The biaxial strain in the (0001) plane at which W2SeS3 (P-3m1) reaches a given density

The question here is what biaxial strain in the (0001) plane brings the density of W2SeS3 (P-3m1) to 8.17 g/cm³, within 0.03 g/cm³. Runs with PBE+D3(BJ) in GPAW 26.7.0 are used to find it. The settings covered by the runs are -1.2, 0, +1.2 and +2.4 %. No other settings can be checked with this data.

At 0 %, the first calculation gives 8.36 g/cm³. Because stretching a crystal usually lowers its density, a value that is too high tells us which side to search next. The next setting is +2.4 %, with a result of 8.03 g/cm³.

Drawing a straight line through the last two results puts the target near +1.4 %. The closest setting that can be used is +1.2 %, and it gives 8.19 g/cm³. This meets the target of 8.17 g/cm³ within the tolerance. The search took three runs in total.